Calculations with PBE in VASP determine the strain along [110] under uniaxial stress that brings the mean nearest-neighbour distance of GdCo4B4 (P4_2/nmc) to 2.0078 Å within 0.0004 Å. The available settings are limited to -1.2, 0, +1.2 and +2.4 %.

Run 1 at −1.2 %: 1.9963 Å. The result is too low, and stretching a crystal usually moves its atoms apart. The search therefore continues with 0 %, giving 2.0067 Å. Still short of the target after a step the right way. At +2.4 %, further on, the result is 2.0091 Å. By a straight line through the last two runs, the target lies at about +1.1 %. Run at +1.2 %, the nearest available: 2.0080 Å. This meets the target: 2.0080 Å at +1.2 %, reached in four runs.